**Search among crystals that contain zinc for a given band gap**

For 14 crystals that contain zinc, the aim is to find one with a band gap of 1.26 eV (tolerance 0.08 eV). The band gap was obtained one candidate at a time, using WC in GPAW 26.7.0. All structures were relaxed with r2SCAN before these calculations were carried out. Already known for each candidate is the mean atomic mass, as listed here:

```
candidate    structure  mean atomic mass (u)
Ta2ZnO6       P4_2/mnm                    58
Ti3Zn2O8          R-3m                    31
Mg3ZnSe4        P4/mmm                    57
ZnGe2O3           C2/m                    43
MgZnO2              Cm                    30
ZnNi            P4/mmm                    62
Mg3Zn3Se4S2      P-4m2                    54
MgSc4ZnSe8       F-43m                    64
CaZn2Sb2         P-3m1                    83
ZnO           wurtzite                    41
Mg3Zn2CdTe6       P31m                    90
ZnSb            P6/mmm                    94
ZnCd6Te6Se          Cm                   113
Sr2ZnAs2        I4/mmm                    78
```

Among crystals that contain zinc, band gap mostly falls as mean atomic mass rises according to earlier results. This trend was used to pick the next candidate.

The first candidate is Ti3Zn2O8, for which a band gap of 1.76 eV is obtained. As the result is above the target, ZnGe2O3 was chosen next for its higher mean atomic mass (43 u). This gives 1.83 eV. For ZnGe2O3, the result went the wrong way despite its mean atomic mass. Other factors besides mean atomic mass clearly play a part, so further candidates are calculated. To bring the result down, Ta2ZnO6 was tried, having a higher mean atomic mass of 58 u. It gives 2.80 eV. Contrary to the rule of thumb, Ta2ZnO6 moved the result away from the target. Mean atomic mass alone does not decide the outcome, and the search goes on. To bring the result down, Mg3Zn2CdTe6 was tried, having a higher mean atomic mass of 90 u. It gives 1.24 eV. The result lies within tolerance, so this is the crystal being searched for.